The volume per atom of Zn2GeSnO6 (R3) should come to 10.623 Å³, within 0.020 Å³. The question is which biaxial strain in the (0001) plane achieves this. Runs with MACE-MPA-0 in MACE are used to find out. Settings are fixed in advance. They are -1.6, -0.8, 0, +0.8 and +1.6 %, and runs are possible at these only.

The opening run uses 0 %. It yields 10.812 Å³.

The value so far is too high. It is known that stretching a crystal usually gives it more volume. The next setting is therefore -1.6 %. It gives 10.616 Å³.

This lies within the tolerance. The search took two runs.